Calculations with MACE-MPA-0, performed in MACE 0.3.16, are used to determine the biaxial strain in the (001) plane at which Fe5Co3Pt2 (P4/mmm) attains a density of 11.167 g/cm³, within 0.010 g/cm³. The admissible settings for a run are limited to -3, -2, -1 and 0 %.

Starting at 0 %, the calculation gives 11.107 g/cm³. At this stage the result was too low. It is known that stretching a crystal usually lowers its density. Accordingly, the search moved to −2 %, where the calculated value was 11.238 g/cm³.

A straight line through the last two runs reaches the target at about −0.9 %. The nearest available setting, −1 %, gives 11.173 g/cm³. This satisfies the tolerance. In total the search comprised three runs.

In order of execution, the runs were as follows.

\begin{tabular}{lr}
\hline
strain (\%) & density (g/cm³) \\
\hline
0 & 11.107 \\
-2 & 11.238 \\
-1 & 11.173 \\
\hline
\end{tabular}